The question was at which number of layers the electron affinity of CuCl (P4_2/ncm) would come to 3.97 eV, with a tolerance of 0.02 eV. Calculations with LDA in PySCF were used to answer it. Before these calculations, the structures were relaxed with PBE+D3(BJ). Runs could be carried out only at 1, 2, 3 and 4 layers.

The search began with a run at 1 layer and a result of 3.59 eV. The opening run sat at one end of the range of settings, and its result was too low. That left settings on one side only, and the run at 2 layers that followed gave 3.84 eV. The change was in the right direction but too small, so we went on to 4 layers and obtained 3.97 eV. This met the requirement, and no further runs were made.